For AlRu (CsCl type), the share of Ru replaced by Co was sought at which the density equalled 7.00 g/cm³ to within 0.08 g/cm³. The runs used PBE in the unnamed code. Only the settings 0, 25, 50, 75 and 100 % were available for the runs.

A first calculation was made at 75 %. The result was 6.59 g/cm³. Being too low, the first result alone did not indicate which way to move. A second run at 25 % gave 7.42 g/cm³. Following a straight line through the last two points, the target was expected at about 50 %. The next run, at 50 %, gave 7.01 g/cm³. The result lay close enough to the target of 7.00 g/cm³, so the search stopped here.

The complete set of runs, in the order they were submitted, is given in the table that follows.

\begin{tabular}{lr}
\hline
share replaced (\%) & density (g/cm³) \\
\hline
75 & 6.59 \\
25 & 7.42 \\
50 & 7.01 \\
\hline
\end{tabular}